# Locating a chosen volume per atom among crystals that contain tantalum

Among 9 crystals that contain tantalum, we look for one whose volume per atom comes to 13.40 Å³, allowing 0.60 Å³. The volume per atom is obtained with PET-OMAD-S in UPET, candidate by candidate. The table below lists the mean atomic mass of each candidate, which is already known.

| candidate | structure | mean atomic mass (u) |
|---|---|---|
| TiTaNbN3 | P3m1 | 60.62 |
| ZrTiTa2Si4 | Pm | 76.67 |
| TaInO4 | P2/c | 59.96 |
| TaGe2Pb | P-4m2 | 133.35 |
| ZrTaC2 | Pmm2 | 74.05 |
| Ta4NbC5 | I4/mmm | 87.68 |
| BaTaSe2 | P-6m2 | 119.06 |
| Ta5NbC3 | P31m | 114.85 |
| TaW | CsCl type | 182.39 |

In the search that follows, one guide is the trend seen earlier for crystals that contain tantalum: where the mean atomic mass is higher, the volume per atom is mostly larger as well.

1. For Ta4NbC5, the first candidate, the calculation gives 10.96 Å³.
2. Being too low, the value points to a higher mean atomic mass. Accordingly, Ta5NbC3 (114.85 u) is calculated next, giving 13.63 Å³.

Here the target of 13.40 Å³ is met, and the crystal in question has been found after two runs.